The question is which of 11 crystals that contain germanium has a Young's modulus of 408.6 GPa, within 10.0 GPa. We calculate the Young's modulus for one candidate at a time, with PET-OMAD-S in UPET 0.3.1.

The table below lists the volume per atom of each candidate, known from earlier calculations.

| candidate | structure | volume per atom (Å³) |
|---|---|---|
| CdGeAs2 | Aem2 | 25.2 |
| Si3GeSnC3 | C2 | 13.8 |
| NbWSi2Ge2 | Cm | 14.6 |
| MgCdGe | half-Heusler | 21.7 |
| SiGe5N8 | R-3m | 9.6 |
| TaVSi2Ge2 | Cm | 14.3 |
| Mo3Ge | Pm-3n | 14.8 |
| SiGe4Sn | C2 | 21.4 |
| GeSn2C | P3m1 | 21.6 |
| Si7GeC8 | P3m1 | 10.5 |
| Si2GeSnC2 | P3m1 | 15.3 |

Among crystals that contain germanium, a larger volume per atom mostly goes with a lower Young's modulus, as earlier results show. We use this to choose which candidate to calculate. We begin with Si3GeSnC3. Result: 237.4 GPa. Too low. The next candidate should have a smaller volume per atom, so we take SiGe5N8, whose volume per atom is 9.6 Å³. Result: 441.0 GPa. A straight line through the two latest points gives a volume per atom of about 10.3 Å³. The nearest candidate left is Si7GeC8 (10.5 Å³), which gives 403.6 GPa. This value matches the target of 408.6 GPa, so the crystal is the one sought, and we stop here.